### Finding a crystal with a given elastic constant C44 among crystals of space group P3m1

Task: among 14 crystals of space group P3m1, find one whose elastic constant C44 is 75 GPa, within 4 GPa. Candidates are computed one after another. We use PET-OMat-S in UPET 0.3.1. The mean nearest-neighbour distances below are taken from earlier calculations, one per candidate.

```
candidate     mean nearest-neighbour distance (Å)
In3CoCu                                    2.6497
YAuS2                                      2.5724
TiMoCN                                     2.1552
TbYZr2Cu4Ru4                               2.7102
FeRhBiAs                                   2.5715
Si2Ge                                      2.3921
TaSi5C6                                    1.9179
In2Cu2Bi                                   2.7733
Ta3MoN2                                    2.1675
HfNbMo2C2                                  2.1630
Co3IrRu3                                   2.5502
MgCdHgSe3                                  2.6492
Ti2MoCN2                                   2.1170
Al2GaCu2                                   2.4830
```

Among crystals of space group P3m1, a larger mean nearest-neighbour distance mostly goes with a lower elastic constant C44. Earlier results show this. We use it to pick the next candidate.

The search begins with HfNbMo2C2. It gives 69 GPa.

The value falls short of the target. We pick a smaller mean nearest-neighbour distance. Ti2MoCN2 has 2.1170 Å and yields 133 GPa.

Too high. The next candidate needs a larger mean nearest-neighbour distance. We take TiMoCN, at 2.1552 Å. The result is 121 GPa.

The search ends without a match. The results so far and the search rule place the wanted crystal at a mean nearest-neighbour distance between 2.1552 Å and 2.1630 Å. None of the untried candidates lies in that range. The closest result is that of HfNbMo2C2, at 69 GPa.